### Finding the strain along [0001] under uniaxial stress at which Al3AsP2 (P3m1) reaches a set mean nearest-neighbour distance

Question: which strain along [0001] under uniaxial stress gives Al3AsP2 (P3m1) a mean nearest-neighbour distance of 2.3776 Å, within 0.0009 Å? It is answered by runs with PBEsol in VASP. The setting must be one of -1, -0.5, 0, +0.5 and +1 %, as no other runs are possible.

Run one is made at +0.5 % and gives 2.3865 Å. Known from physics: stretching a crystal usually moves its atoms apart. With the current value too high, the search moves to 0 % and obtains 2.3822 Å. Next comes -0.5 %, the available setting nearest to -0.53 %, where a straight line through the last two runs reaches the target. It gives 2.3780 Å. Here the result meets the target of 2.3776 Å within the tolerance, and the search is finished.

Each run mentioned above appears in the following table, in the order it was made.

\begin{tabular}{lr}
\hline
strain (\%) & mean nearest-neighbour distance (Å) \\
\hline
0.5 & 2.3865 \\
0 & 2.3822 \\
-0.5 & 2.3780 \\
\hline
\end{tabular}